Young's modulus among crystals of space group Pm-3m

This search looks for a crystal among 14 crystals of space group Pm-3m whose Young's modulus comes to 317.23 GPa, to within 9.00 GPa. Each is calculated in turn with PBEsol in VASP 6.6.1. Mean nearest-neighbour distance of the candidates, from earlier calculations:

| candidate | mean nearest-neighbour distance (Å) |
|---|---|
| ScPb3S4 | 2.878 |
| La3InN | 2.742 |
| Sc3AlPb | 2.738 |
| Cs3KBr4 | 3.542 |
| LuRh3B | 2.232 |
| TiNb3H8 | 1.917 |
| YPb3S4 | 2.908 |
| Sc3CdC | 2.445 |
| Ba4SeS3 | 3.195 |
| Cr3GaO | 2.049 |
| Y4Sb3P | 3.003 |
| Y3PbS4 | 2.788 |
| Sc3GaC | 2.401 |
| LaPb3S4 | 2.954 |

Among crystals of space group Pm-3m, earlier results link a larger mean nearest-neighbour distance to a lower Young's modulus in most cases. The search uses this to pick the next candidate.

1. Starting point Sc3CdC, result 128.44 GPa.
2. This lies below the target. A crystal with a smaller mean nearest-neighbour distance is tried next: Cr3GaO, at 2.049 Å. The result is 313.56 GPa.

Match found after two runs: this is the crystal that was sought.